At which pressure would the volume per atom of HfSiC2 (R3m) come to 13.040 Å³, within 0.030 Å³? We answered this with PBE runs in VASP 6.6.1. The search was limited to the settings for which runs were possible, namely 0, 3, 6 and 9 GPa.

The first run, at 9 GPa, gave 12.627 Å³.

The value was too low. Since pressure lowers the volume per atom, the next run used 6 GPa, which gave 12.826 Å³.

From a straight line through the last two points, the target lay at about 2.8 GPa. The run at 3 GPa, the nearest setting, gave 13.042 Å³.

The value was within the tolerance, which ended the search.